To find the strain along [100] under uniaxial stress that gives Si2N2O (Cmc2_1) an effective hole mass of 1.90 mₑ (within 0.02 mₑ), I ran a series of BLYP+D3 calculations in SIESTA. All structures used here come from an earlier relaxation with PBE. Runs can be set up at -1, 0, +1 and +2 %, but not at any setting other than these.

At 0 % the result is 2.12 mₑ. The value is above the target. With only one point the direction is unknown, so I tried +1 % next, which gives 1.98 mₑ. A straight line through the last two runs reaches the target at about +1.6 %. The nearest available setting is +2 %, which gives 1.89 mₑ. That counts as a match for the target, and the search is finished after three runs.